## ZnSe (zinc blende): finding the share of Se replaced by S that gives the wanted band gap

Goal: a band gap of 2.66 eV for ZnSe (zinc blende), within 0.05 eV, by adjusting the share of Se replaced by S. Calculations: HSE06, VASP. All structures come from an earlier relaxation with PBEsol. Runs are possible at 0, 25, 50, 75 and 100 % and at no other settings.

I began with 50 % and got 2.83 eV. The result is too high. I made a second run at 25 % to find the direction, and it gives 2.66 eV. This run meets the target. The answer is 25 %, giving 2.66 eV.